For BaYbPBr (R3m), the question is which strain along [0001] under uniaxial stress gives a density of 5.473 g/cm³, with a tolerance of 0.005 g/cm³. The runs use PBE in VASP. Calculations are available only at -3.6, -2.4, -1.2 and 0 %.

At 0 %, the first calculation gives 5.441 g/cm³.

The value found up to this point is too low. Stretching a crystal usually lowers its density, so the search moves to -1.2 %, where the result is 5.473 g/cm³. That is close enough to the target of 5.473 g/cm³, and the search stops here.